## Screening crystals of space group C2/m by minimum direct gap

We searched 9 crystals of space group C2/m for a minimum direct gap of 1.67 eV (tolerance 0.07 eV), calculating one candidate after another with PBEsol in GPAW 26.7.0. The crystal structures had been relaxed beforehand with r2SCAN. The candidates with their known mean atomic mass:

\begin{tabular}{lr}
\hline
candidate & mean atomic mass (u) \\
\hline
HfGe3O8 & 44 \\
Y2Si2O7 & 31 \\
Pb10SeS9 & 122 \\
Y2Si2S7 & 42 \\
HgSn2C3N6 & 47 \\
Y2Si2Se7 & 72 \\
Pb5Se3S2 & 134 \\
Cd2Sn3O8 & 55 \\
Cd2GeSn2O8 & 51 \\
\hline
\end{tabular}

Among earlier results for crystals of space group C2/m, those with a higher mean atomic mass mostly have a smaller minimum direct gap, which guides the choice here. We began with Cd2GeSn2O8, which gives 0.71 eV. Too low. A lower mean atomic mass should help, so Y2Si2O7 (31 u) comes next, giving 4.76 eV. The last two results, taken on a straight line, point to a mean atomic mass near 46 u. Next is HgSn2C3N6, closest at 47 u. It gives 1.66 eV. That identifies the crystal sought, and no further candidates are needed.